# Which of the crystals that contain zinc has the wanted band gap

Calculations with LDA, run in Quantum ESPRESSO 7.5, are used here to find which of 8 crystals that contain zinc has a band gap of 1.736 eV, within a tolerance of 0.070 eV, testing one candidate at a time. The atomic positions and cell shapes come from an earlier relaxation with PBE, a different method from the one used for the values themselves. The mean atomic mass of every candidate is already known and is listed in the table below.

```
candidate        mean atomic mass (u)
ZnInNiSb (P3m1)                    90
ZnPb2S3 (P3m1)                     96
ZnS (P3m1)                         49
ZnPbTeSe (R3m)                    120
ZnAlInO4 (R3m)                     39
Y2ZnPt (P4/mmm)                   110
ZnO (wurtzite)                     41
ZnSn2S3 (P3m1)                     66
```

In earlier results for crystals that contain zinc, the mean atomic mass and the band gap have mostly moved in opposite directions, so that a higher mean atomic mass meant a smaller band gap. The search follows this trend. Starting with ZnO, we find a band gap of 0.667 eV. This is too low, so the next candidate should have a lower mean atomic mass: ZnAlInO4, with 39 u. It gives 1.692 eV. The target of 1.736 eV has now been reached closely enough, and this crystal ends the search after two runs.